**Matching a required change in volume per atom within indium-doped crystals**

Among 13 indium-doped crystals, we look for one whose change in volume per atom equals 1.3 % within 0.1 %. VASP calculates the change in volume per atom at the PBEsol level for one candidate at a time. Earlier calculations supply the distance to the site's neighbours for every candidate. The table collects these values.

| candidate | crystal structure | defect | mean distance to neighbours (Å) |
|---|---|---|---|
| Nb3Al5 | Pmmm | In-doped, cell of 32 atoms | 2.920 |
| Si5SnC6 | Cm | In-doped, cell of 36 atoms | 2.174 |
| Ga2CuAsS2 | I-4m2 | In-doped, cell of 30 atoms | 2.534 |
| Cs2PtI6 | Fm-3m | In-doped, cell of 36 atoms | 2.918 |
| WSi2 | Immm | In-doped, −0.5% biaxial strain in the (100) plane, cell of 27 atoms | 2.674 |
| Mo5SiB2 | I4/mcm | In-doped, cell of 32 atoms | 2.699 |
| KAlSiO4 | P31c | In-doped, cell of 42 atoms | 2.009 |
| Na6HgSb | P-6m2 | In-doped, cell of 48 atoms | 3.389 |
| Al5BN6 | R3 | In-doped, cell of 48 atoms | 2.117 |
| SrTiO3 | I4/mcm | In-doped, cell of 40 atoms | 2.099 |
| ZnBeSi2As4 | I-4 | In-doped, cell of 32 atoms | 2.578 |
| NaLiGeTeO6 | R3 | In-doped, cell of 40 atoms | 2.142 |
| HfZnCu2Se4 | I-4 | In-doped, cell of 32 atoms | 2.714 |

Earlier results show a trend within indium-doped crystals. A larger distance to the site's neighbours mostly comes with a smaller change in volume per atom, which points to the next candidate.

1. First, In-doped Cs2PtI6 yields 0.3 %.
2. Below target. Next comes In-doped Ga2CuAsS2, with a smaller distance to the site's neighbours (2.534 Å), and the result is 1.6 %.
3. The linear estimate from the last two results points to a distance to the site's neighbours near 2.623 Å. We take In-doped ZnBeSi2As4 (2.578 Å), the nearest of those left, and get 1.4 %.

That value meets the target, which identifies this crystal and ends the search.